## Searching among crystals of three elements for a target minimum direct gap

We have 11 crystals of three elements and want one with a minimum direct gap of 3.16 eV, give or take 0.10 eV. The minimum direct gap is obtained from mBJ calculations in VASP, for one candidate after another. Note for reference: the atomic positions and cells were relaxed with PBE before these calculations were run.

We already have the mean atomic mass for all candidates. These values are listed here.

| candidate | structure | mean atomic mass (u) |
|---|---|---|
| SnC2O6 | C222 | 26.53 |
| MgZnSe2 | R3m | 61.91 |
| Sr4Sb2O | I4/mmm | 87.14 |
| Zn3Sn2O5 | Imm2 | 51.36 |
| MgCuF3 | P2/m | 28.97 |
| AlGaO3 | R-3 | 28.94 |
| MgCd3Se4 | P3m1 | 84.68 |
| LuInO3 | Pnma | 67.56 |
| SnSe2O6 | Pa-3 | 41.41 |
| Al4As3P | Amm2 | 45.46 |
| Zr3Si3N8 | R3 | 33.57 |

The choice is guided by what earlier results show for crystals of three elements, namely that a higher mean atomic mass mostly comes with a smaller minimum direct gap.

1. Our first choice is MgZnSe2. Its minimum direct gap is 2.97 eV.
2. Too low. The next candidate, Zn3Sn2O5, has a lower mean atomic mass (51.36 u) and gives 1.49 eV.
3. This is a step in the wrong direction: Zn3Sn2O5 departs from the target despite the rule of thumb. So the mean atomic mass does not decide everything, and we carry on. To bring the value up, we pick SnC2O6, whose mean atomic mass of 26.53 u is lower. This yields 3.79 eV.
4. A straight line through the last two results puts the target at a mean atomic mass of about 33.33 u. Of the candidates left, Zr3Si3N8 comes nearest (33.57 u), and it gives 3.20 eV.

So this crystal is the answer, matching 3.16 eV closely enough.